## Matching a target formation energy among crystals of 5 elements

To find which of 12 crystals of 5 elements came to a formation energy of -0.8732 eV/atom, within 0.1000 eV/atom, candidates were calculated singly in VASP with LDA.

Below, each candidate is listed with its volume per atom, taken from earlier calculations.

```
candidate	volume per atom (Å³)
Cs8Mg4SbAs3I4 (P1)	40.7
Al2In8SbAs3P6 (Pm)	25.5
Cs2Rb2WSeO6 (P3)	22.5
LaY2ScSi4O14 (C2)	12.6
LiTaNbAgO6 (R3)	11.1
HfTiNbWO8 (Pm)	11.2
Zn2Cd4Te4SeS (C2)	28.4
Y3AlGaIn3N8 (Cm)	12.1
SrCaZrHfO6 (F-43m)	13.5
LaLuScAlO6 (R3)	11.4
NaCaHfNbO6 (F-43m)	12.6
Al3In3Sb2AsP3 (P31m)	25.4
```

The search was guided by a trend seen earlier for crystals of 5 elements: where the volume per atom was larger, the formation energy was mostly higher as well.

LiTaNbAgO6 was calculated first. Its formation energy was -2.6066 eV/atom. The result was too low, so a crystal with a larger volume per atom was taken next: Cs2Rb2WSeO6, whose volume per atom is 22.5 Å³. It gave -1.8610 eV/atom. The straight line through the last two points reached the target at a volume per atom near 37.6 Å³. The next candidate was therefore Cs8Mg4SbAs3I4, whose volume per atom is 40.7 Å³. It gave -0.9413 eV/atom. The result for Cs8Mg4SbAs3I4, -0.9413 eV/atom, met the target, so no further candidates were calculated.